**Adjustment of the volume per atom of HfTiSn2O8 (P3m1) by strain along [0001] under uniaxial stress**

The aim is to determine the strain along [0001] under uniaxial stress for which HfTiSn2O8 (P3m1) attains a volume per atom of 28.603 Å³, within a tolerance of 0.004 Å³. The calculations are carried out in VASP with PBE. Calculations are available only at the following settings: 0, +0.5, +1 and +1.5 %.

At 0 %, the initial calculation yields 28.571 Å³. So far the result is too low. It is known that stretching a crystal usually gives it more volume. The search therefore moves to +1 %, which yields 28.629 Å³. A straight line through the last two runs reaches the target at about +0.55 %. The nearest available setting is +0.5 %, which gives 28.601 Å³. With this result inside the tolerance, the search is complete after three runs.